# Biaxial strain in the (001) plane required for a given density in HfWO5 (Pmm2)

The biaxial strain in the (001) plane at which HfWO5 (Pmm2) attains a density of 7.57 g/cm³, within 0.02 g/cm³, is sought through calculations with r2SCAN in VASP. Values exist only at -1, 0, +1 and +2 %, with no intermediate settings.

The search starts at 0 %, with 7.44 g/cm³.

With the current value too low, the search moves to -1 %, because stretching a crystal usually lowers its density. This setting gives 7.56 g/cm³. The target of 7.57 g/cm³ is thus met within the tolerance.